**Searching crystals that contain hafnium for the desired formation energy**

Among 11 crystals that contain hafnium, the one with a formation energy of −0.4351 eV/atom, within 0.0900 eV/atom, was sought by calculating one candidate after another with PBEsol in GPAW. The mean atomic mass, already known for each candidate, is listed in the following table.

```
candidate           mean atomic mass (u)
HfAgGe (I4/mmm)                    119.7
Zr2HfTiSe8 (P-42m)                  86.7
HfSnO4 (P-4m2)                      60.2
SrCaHfNbO6 (I-4)                    49.5
ZrHf2SnSe8 (I-42m)                  99.9
HfSi2 (Fddd)                        78.2
HfTiNbVO8 (Pm)                      41.5
HfTiNb2Si8 (Imm2)                   53.1
Hf3Al2MoN2 (P3m1)                   89.2
ZrHfSi2SeS (Imm2)                   72.8
Ba2Hf2SiCl5 (Immm)                  83.7
```

Since earlier results for crystals that contain hafnium mostly pair a higher mean atomic mass with a higher formation energy, candidates were chosen with this in mind.

Starting with Ba2Hf2SiCl5, the calculation yields −1.5986 eV/atom. Being too low, the result leads to HfAgGe, a candidate with a higher mean atomic mass of 119.7 u. Its calculation gives −0.4456 eV/atom. This is the crystal that was sought, and the search ends here.